Aim: find the biaxial strain in the (0001) plane at which the electronic permittivity of MgGeN2 (R-3m) reaches 6.108, within 0.030. Calculations with PBEsol in the unnamed code answer this. Runs are possible only at -2, -1, 0, +1 and +2 %.

First run at 0 %. Result: 6.330. The value so far is too high. A second run follows at +1 %, to see which way to go. Result: 6.472. A straight line through the last two runs reaches the target at about -1.6 %. The nearest available setting is -2 %. It gives 6.090. The target 6.108 is met within the tolerance. The search ends here.